### Finding the strain along [0001] under uniaxial stress at which Cu (hcp) reaches a given maximum zone-centre phonon frequency without LO shift

In this exercise we look for the strain along [0001] under uniaxial stress at which Cu (hcp) has a maximum zone-centre phonon frequency without LO shift of 268.8 cm⁻¹, within 1.0 cm⁻¹. The calculations are done with EAM in LAMMPS. We are restricted to the settings -1.6, -0.8, 0, +0.8 and +1.6 %, and no other runs can be performed.

We begin at 0 % and obtain 262.8 cm⁻¹. This is too low, and a single run does not tell us which way to go, so we make a second run at +1.6 %. It gives 247.3 cm⁻¹. If the last two results are joined by a straight line, the target falls at about -0.62 %. We calculate at -0.8 %, the available setting nearest to it, and get 269.5 cm⁻¹. This falls within the tolerance, and with it the search ends after three runs in all.